The volume per atom of WMoN2 (P-3m1) should come to 9.649 Å³, within 0.020 Å³. I searched for the biaxial strain in the (11-20) plane that does this, using PBEsol in VASP 6.6.1. We can only run it at -2, -1, 0, +1 and +2 %.

The starting point was 0 %, which gave 9.889 Å³.

So far the value is too high. Since stretching a crystal usually gives it more volume, the next setting should be −2 %. It gives 9.656 Å³. This lies within the tolerance of the target. The search took two runs.